Search over pressure for a target mean nearest-neighbour distance in NiPt2IrSi2 (R-3m)

Task: find the pressure at which the mean nearest-neighbour distance of NiPt2IrSi2 (R-3m) reaches 2.368 Å, within 0.002 Å. Calculations use LDA in the unnamed plane-wave code. No settings other than 0, 2, 4 and 8 GPa can be run.

The first run, at 0 GPa, gives 2.386 Å. The result so far is too high, and pressure usually brings the atoms closer together. On that basis the search continues with 2 GPa, which returns 2.376 Å. A straight line through the last two runs reaches the target at about 3.6 GPa. The nearest available setting, 4 GPa, gives 2.368 Å. This agrees with the target within tolerance, which ends the search.